# Search over pressure for a wanted lattice parameter a of SrSnS3 (Amm2)

What pressure brings the lattice parameter a of SrSnS3 (Amm2) to 5.2332 Å, within 0.0040 Å? This was settled by calculations with PBE, using VASP 6.6.1. Calculations are restricted to the settings 0, 1.5, 3 and 4.5 GPa, and no others can be run.

At 3 GPa, the first run gave 5.2053 Å. It is known that pressure usually shortens the lattice parameters. With the current value too low, the search was therefore moved to 0 GPa, where 5.2627 Å was found. From a straight line through the last two runs, the target is expected at about 1.5 GPa. The closest available setting is 1.5 GPa, and it gave 5.2326 Å. With this result the target of 5.2332 Å is reached within the tolerance, and the search was ended after three runs.